Problem: for Ge2SeS (R-3m), which pressure brings the volume per atom to 19.63 Å³ within 0.03 Å³? Each trial is a PBEsol calculation in GPAW. The search is restricted to 0, 0.5, 1 and 2 GPa, since no other settings can be run.

Start at 0 GPa: the result is 20.15 Å³.

The value is too high. We know that pressure lowers the volume per atom, so 1 GPa is the setting to try, and it yields 19.87 Å³.

Drawing a straight line through the last two points puts the target near 1.86 GPa. We run the nearest setting, 2 GPa, and get 19.62 Å³.

This is within the tolerance, and the search stops here, after three runs.